Here I looked for the biaxial strain in its plane that gives Ge2Bi2Se5 (single layer) an ionisation energy of 5.484 eV, allowing a deviation of 0.004 eV. All runs used PBEsol in GPAW. One thing to be aware of is that the setting cannot be varied freely. Runs are possible at -0.5, 0, +0.5 and +1 % and at no other values.

The first run, at 0 %, gives 5.430 eV. That lies below the target, and from one run there is no way to know the right direction. So I checked -0.5 %, and it gives 5.399 eV. If the value changed linearly, the target would be reached near +0.87 %. So the next run is at +1 %, the nearest setting available, giving 5.487 eV. That is close enough to 5.484 eV, so no further runs were needed.